### Target density of CdTiO3 (Pna2_1) by varying the biaxial strain in the (010) plane

We searched for the biaxial strain in the (010) plane that brings the density of CdTiO3 (Pna2_1) to 6.104 g/cm³ within 0.010 g/cm³, using PET-OMat-S in UPET 0.3.1. Runs are available only at -2.25, -1.5, -0.75 and 0 %.

Starting at −1.5 %, we obtain 6.135 g/cm³. Because stretching a crystal usually lowers its density, a result that is too high points to −0.75 %. That run gives 6.076 g/cm³. The target of 6.104 g/cm³ falls between the results for −1.5 % and −0.75 %, two adjacent settings, and neither result is within tolerance. So no setting fits. The closest is −0.75 % (6.076 g/cm³), and a straight line between the two meets the target at roughly −1.11 %.